Target: an elastic constant C12 of 175.6 GPa, within 6.0 GPa, among 10 crystals of four elements. Candidates are computed in turn with PET-MAD-S 1.6 in UPET.

From earlier calculations, the candidates have the following mean nearest-neighbour distances:

\begin{tabular}{lr}
\hline
candidate & mean nearest-neighbour distance (Å) \\
\hline
Sc6GaBiC2 (P4/mmm) & 2.4309 \\
K2AuAsCl6 (Fm-3m) & 2.7283 \\
YSc2Ga2N5 (R-3m) & 2.2128 \\
ScAl2B3N6 (P31m) & 1.6580 \\
Cd2WGeO6 (R3) & 2.0101 \\
Cd2SnPb2Se5 (R3m) & 2.9344 \\
TiTaAlRu (P4mm) & 2.6929 \\
ZnAg2SiS4 (I-4) & 2.2705 \\
TaRuWC (P-6m2) & 2.2925 \\
VWPC (R3m) & 2.1900 \\
\hline
\end{tabular}

Earlier results for crystals of four elements show that a larger mean nearest-neighbour distance mostly goes with a lower elastic constant C12, which guides the choice. The search starts with TiTaAlRu, which gives 101.3 GPa. The result is too low. Next comes TaRuWC, whose mean nearest-neighbour distance is smaller (2.2925 Å). It gives 142.7 GPa. A straight line through the last two results puts the target at a mean nearest-neighbour distance of about 1.9743 Å. Of those left, Cd2WGeO6 comes nearest (2.0101 Å) and gives 183.1 GPa. From the last two results, a straight line points to a mean nearest-neighbour distance near 2.0625 Å. VWPC is nearest among those left, with 2.1900 Å, and gives 178.1 GPa. That matches the target of 175.6 GPa, so this is the crystal sought, found after four runs.